Finding the pressure that gives LaYO3 (P3m1) a chosen mean nearest-neighbour distance

The aim is to find the pressure at which LaYO3 (P3m1) has a mean nearest-neighbour distance of 2.29 Å, to within 0.01 Å. Each trial setting is calculated with PBEsol using Quantum ESPRESSO. Runs are available at 0, 5, 10 and 20 GPa and at no other settings.

The search opens with a run at 0 GPa, which gives 2.31 Å. The value obtained so far is too high. Since pressure usually brings the atoms closer together, the next run uses 5 GPa, which gives 2.29 Å. The result is close enough to the target of 2.29 Å, and no further runs are needed.